Which of 17 crystals that contain lithium has a Debye temperature of 129.22 K, within 10.00 K? The Debye temperature is calculated with PET-MAD-S 1.6 in UPET, one candidate at a time. For each candidate, the mean nearest-neighbour distance is already known from earlier calculations and is given below.

```
candidate      structure  mean nearest-neighbour distance (Å)
Li4PbSe2I2        P4/mmm                                2.685
RbLi2Au3           P-3m1                                2.768
Li4AgI5             R-3m                                3.002
LiPb              P4/mmm                                3.070
LiBiPCl           Pmn2_1                                2.546
LiZnP       half-Heusler                                2.472
Li2Al3Ag3           Pmmn                                2.720
Li3SbTe4            Cmmm                                2.991
Li2AlRu            F-43m                                2.586
Li2AlInTe4           I-4                                2.684
Li2InPb           I4/mmm                                2.970
Cs2LiLaCl6         Fm-3m                                2.845
Li3AuI4           I4/mmm                                2.933
Li4Br3Cl           Pm-3m                                2.693
LiAlGeO4             I-4                                1.796
LiZnPTe4             I-4                                2.535
Li4Zn4SbP3         P-43m                                2.517
```

Since earlier results for crystals that contain lithium show that those with a larger mean nearest-neighbour distance mostly have a lower Debye temperature, the mean nearest-neighbour distance of each candidate offered a guide to where its Debye temperature would lie.

Li4Br3Cl is calculated first. Its Debye temperature is 299.86 K. The result is too high. Turning to a larger mean nearest-neighbour distance, the next candidate is LiPb (3.070 Å), which gives 135.48 K. LiPb meets the target with 135.48 K, after two runs.